Among 12 films with (100) faces, one with an ionisation energy of 5.5 eV is wanted, to within 0.1 eV. The ionisation energy is obtained for each candidate in turn with PBE, using Quantum ESPRESSO 7.5. The following table lists the band gap of the candidates, drawn from calculations carried out earlier.

| candidate | crystal structure | film | band gap (eV) |
|---|---|---|---|
| Cd5TeSe4(100) | I-4m2 | 8.9 Å | 1.18 |
| Cs2PdI2F4(100) | C2/m | 13.3 Å | 0.70 |
| GaInSbAs(100) | Pmm2 | 6.6 Å | 0.15 |
| Al6Ga4Sb5As5(100) | – | 8 Å, Sb at the surface | 0.60 |
| Pb3SeS2(100) | Imm2 | 4.3 Å | 1.74 |
| YTeF(100) | P4/nmm | 8.1 Å | 1.33 |
| LaNbSi2O8(100) | I-4m2 | 6.9 Å | 2.48 |
| Sr2HfTiO6(100) | I4/m | 8.5 Å | 2.92 |
| NbGaO4(100) | Cmmm | 6.5 Å | 1.78 |
| Ba4In2Te2S5(100) | P4/mbm | 4.2 Å | 1.64 |
| Cd3Se2S(100) | I-4m2 | 8.6 Å | 1.40 |
| AlGa4P5(100) | – | 9 Å, Ga at the surface | 1.21 |

The choice is guided by earlier results for films with (100) faces: within that group, those with a larger band gap mostly show a higher ionisation energy. The first calculation, for Cd3Se2S(100), yields 5.8 eV. Since the result exceeds the target, Cd5TeSe4(100) is chosen next for its smaller band gap of 1.18 eV. Its value is 5.5 eV. This is the crystal sought, as its value is close enough to 5.5 eV.